The aim is to find which of 10 films that contain aluminium has a minimum direct gap of 1.06 eV, within 0.05 eV. The minimum direct gap is calculated for one candidate at a time with PBEsol in VASP 6.6.1. Values of mean nearest-neighbour distance from earlier calculations are collected for all candidates in the following table.

| candidate | crystal structure | film | mean nearest-neighbour distance (Å) |
|---|---|---|---|
| AlIn2As3(010) | Imm2 | 6.3 Å | 2.5406 |
| Al5Sb4As(11-20) | R3m | 8.6 Å | 2.5970 |
| AlIn2SbP2(100) | Imm2 | 10.5 Å | 2.4979 |
| MgAlInO4(11-20) | R3m | 8.2 Å | 1.9140 |
| Al3Sb2P(110) | – | 13 Å, P at the surface | 2.5220 |
| AlN(110) | zinc blende | 12.4 Å | 1.8590 |
| Al2GaInN4(010) | – | 12 Å, Ga at the surface | 1.9140 |
| Al3SbAsP(010) | Cm | 8.2 Å | 2.4151 |
| Al2Ga2InP5(11-20) | R3m | 3.9 Å | 2.3124 |
| AlIn2SbAs2(010) | Imm2 | 8.6 Å | 2.5942 |

Earlier results for films that contain aluminium show that those with a larger mean nearest-neighbour distance mostly have a smaller minimum direct gap. This was used to guide the choice of the next candidate. We start with Al2Ga2InP5(11-20), which gives a minimum direct gap of 2.03 eV. Too high, so a crystal with a larger mean nearest-neighbour distance is tried: Al5Sb4As(11-20), at 2.5970 Å, which gives 1.06 eV. The result matches the target of 1.06 eV within the tolerance, so this crystal is the one sought.